Which of 11 crystals of space group F-43m has a density of 6.2 g/cm³, within 0.2 g/cm³? We calculated the density with MACE-MPA-0 in MACE 0.3.16, one candidate at a time. The following table gives the known mean atomic mass of each candidate.

| candidate | mean atomic mass (u) |
|---|---|
| SrCaHfTiO6 | 45 |
| NaClO4 | 20 |
| Li2CuGe | 38 |
| CsRbSnBr6 | 91 |
| Li2AuBi | 105 |
| BaSrZrGeO6 | 48 |
| Al4FeHgSe8 | 71 |
| CsRbAgAsCl6 | 61 |
| Ni2CuAg | 72 |
| CdPtRhBi | 155 |
| BaLaTiFeO6 | 48 |

The choice of candidates was guided by earlier results for crystals of space group F-43m, in which a higher mean atomic mass mostly goes with a higher density. The calculation for SrCaHfTiO6, taken first, gives 5.8 g/cm³. To raise the result, we selected a crystal with a higher mean atomic mass: BaLaTiFeO6, at 48 u. Its calculation yields 6.2 g/cm³. This agrees with the target of 6.2 g/cm³ within the tolerance, so this crystal is the one sought, identified after two runs.